The aim here is a minimum direct gap of 1.54 eV for PtS2 (single layer), to within 0.02 eV, by adjusting the biaxial strain in its plane. Each trial is a calculation with PBEsol in GPAW. The calculations can only be carried out at a fixed set of settings, namely 0, +1, +2 and +4 %.

A first calculation at +1 % yields 1.83 eV. That is too high, and a single run does not show which way to move, so a second run is made at +2 %. It gives 1.74 eV. Following a straight line through the latest two runs leads to roughly +4.2 %. At +4 %, the closest setting, the value is 1.53 eV. That result lies within the tolerance, and the search ends here, after three runs.